### Picking out one of the crystals of space group Cm by its minimum direct gap

Here we have 9 crystals of space group Cm, and we want the one whose minimum direct gap is 3.133 eV, within 0.100 eV. We'll compute minimum direct gap candidate by candidate with PBE in SIESTA 5.4.2. The geometries come from an earlier relaxation with LDA. We start from the mean atomic mass of each candidate, which is already known:

```
candidate    mean atomic mass (u)
GaAlSb2                        85
LaYO3                          55
YSc3InN5                       41
NaLaZr2O6                      44
Ga3AlAs4                       67
Zn2CdHg2Te5                   128
GaAlN2                         31
ZrTi2GeO8                      32
MgZn2O3                        34
```

For crystals of space group Cm, a higher mean atomic mass has mostly gone with a smaller minimum direct gap in earlier results, so that's a useful guide here. We start with Zn2CdHg2Te5, and its minimum direct gap comes out at 0.574 eV. Since the result is below the target, we pick Ga3AlAs4 with its lower mean atomic mass of 67 u. That gives 0.947 eV. Too low. Next is ZrTi2GeO8, whose mean atomic mass is lower at 32 u, and it gives 2.700 eV. This is too low. A crystal with a lower mean atomic mass is next. This is GaAlN2, with a mean atomic mass of 31 u. It gives 3.198 eV. This crystal fits, and the search ends after four runs.